We searched among 14 films that contain potassium for one with an ionisation energy of 7.621 eV, within 0.200 eV, calculating the ionisation energy of one candidate at a time with PBE0@PBE in GPAW 26.7.0. All crystal structures had been relaxed beforehand with PBEsol. Before the search, we gathered the band gap of each candidate from earlier calculations:

| candidate | crystal structure | film | band gap (eV) |
|---|---|---|---|
| K2S3(100) | Cmc2_1 | 14.3 Å | 3.163 |
| K2Sn2SbAs(10-10) | – | 7 Å, Sb at the surface | 1.397 |
| K2SeBr2O5(11-20) | – | 12 Å, Se at the surface | 4.180 |
| K2SiF6(110) | Fm-3m | 5.7 Å | 9.659 |
| KMgSb(10-10) | P6_3mc | 8.3 Å | 1.958 |
| KBrO3(11-20) | – | 12 Å, O at the surface | 6.299 |
| Rb2K3Cl5(010) | C2/m | 5.3 Å | 6.198 |
| K2PtH4(100) | I4/mmm | 14.2 Å | 4.457 |
| KAgCl2(001) | – | 11 Å, K at the surface | 3.756 |
| CsRb2K3Br6(11-20) | – | 7 Å, Rb at the surface | 5.736 |
| K2PtCl6(110) | Fm-3m | 6.9 Å | 4.272 |
| CsK3Tl2Br6(11-20) | – | 7 Å, Tl at the surface | 5.103 |
| CsK3Na2Br6(11-20) | – | 7 Å, Na at the surface | 5.718 |
| KCl(001) | rock salt | 15.6 Å | 7.051 |

Earlier data on films that contain potassium showed a larger band gap mostly paired with a higher ionisation energy. The next candidate was chosen with this in mind.

For the first candidate, K2SeBr2O5(11-20), the calculation gave 6.950 eV.

The value lay below the target, so the search moved to a larger band gap. For K2PtH4(100), with 4.457 eV, the calculation gave 6.353 eV.

Contrary to the rule of thumb, the value for K2PtH4(100) lay further from the target, which showed that band gap alone did not decide the outcome. We continued. Since the value was below the target, the search moved to a larger band gap with CsRb2K3Br6(11-20), at 5.736 eV, which gave 6.917 eV.

The linear estimate from the last two runs was a band gap of about 7.332 eV. Among the crystals left, KCl(001), at 7.051 eV, was nearest, and its calculation gave 7.664 eV.

The result was within the tolerance of the target, which identified this crystal as the one sought.